I want to know at which biaxial strain in the (100) plane the density of Ba2ZrTiO6 (P4/mmm) reaches 6.07 g/cm³, within 0.02 g/cm³. I answer this with PET-OMat-S+D3(BJ) calculations in UPET. The available runs cover -1, 0, +1 and +2 % and nothing in between.

The run at 0 % comes out at 6.10 g/cm³. At this point the value was too high, and it is known that stretching a crystal usually lowers its density. Following that, I tried +2 %, which gave 5.93 g/cm³. The target lies between the results at 0 % and +2 %, so I run +1 %, between them. It gives 6.01 g/cm³. I found no setting that works. 0 % and +1 % are neighbouring settings, and the target of 6.07 g/cm³ lies between their results, but neither result is within the tolerance. The closer one is 0 %, at 6.10 g/cm³. A straight line between the two results reaches the target at about +0.3 %.